This section searches 15 crystals of space group Pmmm for one with a Young's modulus of 240 GPa within 6 GPa. Each candidate's Young's modulus is calculated in turn with SevenNet-0, using SevenNet. Earlier calculations give the following values of mean nearest-neighbour distance for the candidates.

| candidate | mean nearest-neighbour distance (Å) |
|---|---|
| Ti2NClF2 | 2.10 |
| HfTa2NbO8 | 2.04 |
| Fe2Ni5Pt | 2.49 |
| BaSrHfTiO6 | 2.18 |
| Zr3GeO8 | 2.05 |
| Hf2SiSnO8 | 1.97 |
| MnNi5PdPt | 2.51 |
| TiCoRhRu | 2.63 |
| InNiCuAg | 2.72 |
| HfTi2NbO8 | 2.01 |
| FeCoNiPd | 2.53 |
| Mn2Fe4CoNi | 2.46 |
| HfSiGe2O8 | 1.89 |
| Ti2SiSnO8 | 1.92 |
| Fe2CoNi5 | 2.47 |

Among crystals of space group Pmmm, a larger mean nearest-neighbour distance has mostly gone with a lower Young's modulus in earlier results. This trend is used to choose which candidate to try. InNiCuAg is taken first, and its Young's modulus is 75 GPa. The value falls short of the target, so the next candidate should have a smaller mean nearest-neighbour distance. Ti2SiSnO8, at 1.92 Å, gives 257 GPa. A straight line through the two most recent results gives an estimated mean nearest-neighbour distance of 1.99 Å for the target. HfTi2NbO8, whose mean nearest-neighbour distance of 2.01 Å is the nearest available, gives 216 GPa. Drawing a straight line through the two latest results gives a mean nearest-neighbour distance of about 1.96 Å. Hf2SiSnO8, with 1.97 Å, is the nearest of those remaining and gives 246 GPa. With this the search is complete after four runs: this is the crystal required.